The aim is to find the pressure at which the mean nearest-neighbour distance of MgGeBiP (R3m) comes to 2.5297 Å, within 0.0100 Å, using PBE calculations in VASP 6.6.1. Calculations can be carried out only at the following settings: 0, 2, 4 and 8 GPa.

The first run, at 0 GPa, gives 2.6101 Å. So far the result is too high, and pressure usually brings the atoms closer together. This points to 4 GPa as the next setting, which yields 2.5530 Å.

A run further on, at 8 GPa, follows because the last step went the right way but stopped short. It gives 2.5023 Å. No setting meets the tolerance. The target of 2.5297 Å lies between the results for 4 GPa and 8 GPa, which are neighbouring settings, but neither result is close enough. The closest is 4 GPa, with 2.5530 Å. A straight line between the two results reaches the target at about 5.8 GPa.